We search 12 crystals that contain niobium for a shear modulus of 136.23 GPa, within 4.00 GPa, calculating one candidate after another with PET-MAD-S 1.6 in UPET.

Earlier calculations give the formation energy of each candidate. The table below lists them.

```
candidate          formation energy (eV/atom)
Hf2NbMoN4 (P-6m2)                      −1.359
Nb2WMo (Cmmm)                          −0.041
TiNbCN (Cm)                            −1.258
Zr4Nb3N7 (C2/m)                        −1.614
NbAs (I4_1md)                          −0.789
Nb4C3N (Pm-3m)                         −0.804
HfNb2C (P6_3/mmc)                      −0.435
NbAl2Ir (P4/mmm)                       −0.582
Ta2Nb3P5 (R-3m)                        −0.603
Nb3W2 (Fmmm)                           −0.021
Ti3NbSi8 (Cm)                          −0.529
Nb2Mo3 (C2/m)                          −0.045
```

The choice follows a trend seen for crystals that contain niobium. Earlier results show that a higher formation energy mostly comes with a lower shear modulus. We start with HfNb2C: 49.39 GPa. The result falls short, so we pick Hf2NbMoN4, whose formation energy is lower at −1.359 eV/atom. We get 165.95 GPa. From the last two results, a straight line gives a formation energy of about −1.123 eV/atom. Closest among the rest is TiNbCN at −1.258 eV/atom, which gives 154.65 GPa. Above the target, so a higher formation energy is next: Nb4C3N with −0.804 eV/atom. Result: 114.97 GPa. After four runs, the picture is this: the rule points to a formation energy somewhere from −1.258 eV/atom to −0.804 eV/atom, and we have no untried candidate inside that range. The nearest result came from TiNbCN, with 154.65 GPa.